Which of 14 crystals of space group Pm-3m has a density of states near the Fermi level of 0.20 states/eV per atom, within 0.02 states/eV per atom? The density of states near the Fermi level is calculated with LDA in SIESTA, one candidate at a time. Earlier calculations provide the volume per atom for each candidate, as listed in the table.

| candidate | volume per atom (Å³) |
|---|---|
| NbO | 12.1 |
| SrCd3O4 | 13.5 |
| S | 16.5 |
| Zr3HfN4 | 11.6 |
| HfTi3N4 | 9.8 |
| Ti4C3N | 9.6 |
| As | 19.9 |
| Sc3InN | 16.8 |
| YRh3B | 14.0 |
| Ti3AlC | 13.9 |
| CaCd3O4 | 12.7 |
| Zn4Te3Se | 20.9 |
| ZrHf3N4 | 11.2 |
| Mg3NiO4 | 8.8 |

Earlier results for crystals of space group Pm-3m show that those with a larger volume per atom mostly have a higher density of states near the Fermi level. This guides the choice of candidate.

First comes Sc3InN. Its result is 0.44 states/eV per atom. The result is too high. We turn to a smaller volume per atom and choose ZrHf3N4 (11.2 Å³). It yields 0.30 states/eV per atom. This lies above the target. We therefore try Mg3NiO4, whose volume per atom is smaller, at 8.8 Å³. Its result is 0.19 states/eV per atom. This crystal meets the target of 0.20 states/eV per atom. No more candidates need testing.